At which pressure does the density of ZnSnO2 (P4mm) reach 5.574 g/cm³? A deviation of 0.020 g/cm³ is allowed. The runs use PBE+D3(BJ) in SIESTA. The settings at which a calculation may be performed are restricted to 0, 0.5, 1, 1.5 and 2 GPa.

The first result is 5.492 g/cm³. It comes from the run at 0 GPa. So far the result was too low. It is known that pressure raises the density. That pointed to 1 GPa as the next setting. The run gave 5.683 g/cm³. Draw a straight line through the last two results. It meets the target near 0.43 GPa. The closest setting is 0.5 GPa, which gives 5.577 g/cm³. The value is close enough to the target. No further runs are needed.